Runs with PBE in Quantum ESPRESSO determine at which pressure the mean nearest-neighbour distance of W (bcc) comes to 2.732 Å, within 0.002 Å. The available settings are limited to 0, 4, 8 and 12 GPa.

At 0 GPa the result is 2.756 Å. So far the result is too high, and because pressure usually brings the atoms closer together, the search moves to 8 GPa: 2.733 Å. The result is within the tolerance, and the search stops.